Target: an entropy at 298 K of 32.89 J/(K·mol of atoms) for Pd (fcc), within 0.30 J/(K·mol of atoms). Setting varied: share of Pd replaced by Rh. Method: PET-OMAD-S in UPET 0.3.1. Values are available at 0, 25, 50, 75 and 100 %. Other settings have no entries.

The first run, at 0 %, gives 35.51 J/(K·mol of atoms). At the end setting of the first run, the value was too high. So the search can only move one way. 25 % comes next, with a result of 33.87 J/(K·mol of atoms).

A straight line through the last two runs reaches the target at about 40 %. The nearest available setting is 50 %. It gives 32.83 J/(K·mol of atoms). The result is within the tolerance, so no further run is needed.